Locating a chosen elastic constant C12 among crystals that contain indium

The search concerns 14 crystals that contain indium, and the goal is an elastic constant C12 of 71.2 GPa, within 5.0 GPa. With MACE-MPA-0 in MACE, the candidates are calculated one at a time.

As a starting point, the formation energy of each candidate is taken from earlier calculations and shown in the table.

```
candidate      structure  formation energy (eV/atom)
In3SbAs2            P3m1                      -0.184
ScInO3              P3m1                      -2.588
Ga2In5As7            R3m                      -0.254
AlGa2InO6          P-3m1                      -2.122
AlGaIn2Sb4         P-4m2                      -0.135
Al3GaIn3Sb7          R3m                      -0.129
GaInO3               R3c                      -1.834
GaIn3As2N2          P3m1                       0.012
Al2Ga3InAs3N3       P31m                      -0.370
YAlGaInO6             R3                      -2.591
AlGaIn2Se6         P-6m2                      -0.491
GaIn4N5             R-3m                       0.222
InAgSb2            P-6m2                       0.065
InB6Sb5P2            R3m                       0.253
```

Previous results for crystals that contain indium indicate that a higher formation energy mostly comes with a lower elastic constant C12. Candidates are chosen with this in mind. We begin with In3SbAs2, which gives 34.0 GPa. Being too low, the value points to a lower formation energy. Accordingly, AlGaIn2Se6 (-0.491 eV/atom) is calculated next, giving 68.4 GPa. Here the target of 71.2 GPa is met, and the crystal in question has been found after two runs.